A crystal with a maximum zone-centre phonon frequency without LO shift of 204 cm⁻¹ (tolerance 10 cm⁻¹) is sought among 13 crystals with the zinc-blende structure. Each candidate is calculated in turn, using MACE-MPA-0 in MACE. The table below lists the bulk modulus for each candidate, as obtained in earlier calculations.

```
candidate  bulk modulus (GPa)
AlAs                     85.6
HfC                     145.0
NbC                     135.6
SiGe                     75.2
BN                      350.6
ScN                     141.8
InAs                     52.5
GaAs                     64.6
BAs                     173.1
GePb                     29.8
HgO                      81.6
GaSb                     49.1
InP                      68.8
```

In earlier results for crystals with the zinc-blende structure, the maximum zone-centre phonon frequency without LO shift is mostly higher where the bulk modulus is higher. This was taken as a guide for the search among crystals with the zinc-blende structure.

First run, NbC: maximum zone-centre phonon frequency without LO shift 368 cm⁻¹. This is too high, so a crystal with a lower bulk modulus is taken next: SiGe, with 75.2 GPa. It gives 316 cm⁻¹. The value exceeds the target. A lower bulk modulus is chosen, that of GePb (29.8 GPa), giving 151 cm⁻¹. The target corresponds, by a straight line through the two latest results, to a bulk modulus of about 44.4 GPa. GaSb is closest at 49.1 GPa. It gives 199 cm⁻¹. With this result the search ends, since this crystal is the one being looked for.